The question is at which share of In replaced by Al the density of YIn3N4 (R-3m) reaches 5.011 g/cm³, within 0.100 g/cm³. We answer it with PW91 calculations in SIESTA. We can only run the calculation at a fixed set of settings, namely 0, 33.3, 50, 83.3 and 100 %.

We start at 50 % and get 6.247 g/cm³. That's over the target, and a single run doesn't show the direction. So we try 83.3 %, and that gives 5.246 g/cm³. The last step helped but didn't get us there, so we push on to 100 %, which gives 4.651 g/cm³. Neither 83.3 % nor 100 % gives a result within the tolerance of the goal, even though 5.011 g/cm³ lies between them and they are neighbours. The closer one is 83.3 %, which gives 5.246 g/cm³. Interpolating linearly between the two results, we would expect to reach the target at about 90 %.